SevenNet-l3i5 calculations with SevenNet 0.13.0 locate the strain along [110] under uniaxial stress giving AlCuTe2 (I-42d) a uniaxial stress of 1.331 GPa (tolerance 0.100 GPa). Calculations are available only at -2.4, -1.2, +1.2 and +2.4 %.

At −2.4 %, the result is −1.476 GPa. The current value is too low, and more stretching needs more tensile stress. The search therefore moves to −1.2 %, with −0.722 GPa. The linear estimate is about +2.1 %. Its nearest available setting, +2.4 %, returns 1.375 GPa. This is within tolerance of the target, and no further runs are needed.